A crystal with a set Grüneisen parameter, sought among crystals of space group P4/mmm that contain ruthenium

Using PET-OMAD-S in UPET 0.3.1, we calculate the Grüneisen parameter of one candidate after another from 12 crystals of space group P4/mmm that contain ruthenium until one comes within 0.040 of 1.670.

The table below lists the shear modulus of each candidate, taken from earlier calculations.

| candidate | shear modulus (GPa) |
|---|---|
| PdRu | 128 |
| PtRu | 163 |
| Ti2CuRu | 65 |
| IrRu | 255 |
| NbAlRu2 | 116 |
| ScTiRu2 | 72 |
| CuRu | 44 |
| NiRu | 127 |
| Ga2CoRu | 87 |
| Al2RuOs | 105 |
| AgRu3 | 117 |
| TaCo2Ru | 133 |

Since earlier results for crystals of space group P4/mmm that contain ruthenium show the Grüneisen parameter mostly to be larger when the shear modulus is higher, the candidates are chosen with this in mind.

The search begins with Ga2CoRu, for which the calculation gives 2.096.

Since the value exceeds the target, the next candidate should have a lower shear modulus. This is CuRu, at 44 GPa, which yields 1.675.

This crystal is therefore the one we were looking for, and no further candidates need checking.